### Finding a target minimum direct gap among crystals of space group C2/m

We search 9 crystals of space group C2/m for a minimum direct gap of 0.818 eV, within 0.060 eV. The calculations use rSCAN in GPAW 26.7.0. One candidate is done at a time. The atomic positions and cells were relaxed with r2SCAN before this step.

The mean atomic mass of each candidate is already known:

```
candidate   mean atomic mass (u)
Y3ScGa2N6                  44.60
NaPSe2                     52.98
ScInCu2O4                  43.86
YSc4InN6                   38.97
ScGa2In3N6                 51.08
LiPSe2                     48.96
AgPSe2                     74.20
LaSc4InN6                  43.13
NaN3                       16.25
```

The choice rests on earlier results for crystals of space group C2/m. In these, the minimum direct gap mostly falls as the mean atomic mass rises.

For ScGa2In3N6, the first candidate, the calculation gives 1.913 eV. Too high. Next comes a crystal with a higher mean atomic mass, NaPSe2 (52.98 u). Result: 0.856 eV. This crystal matches the target 0.818 eV. The search stops after two runs.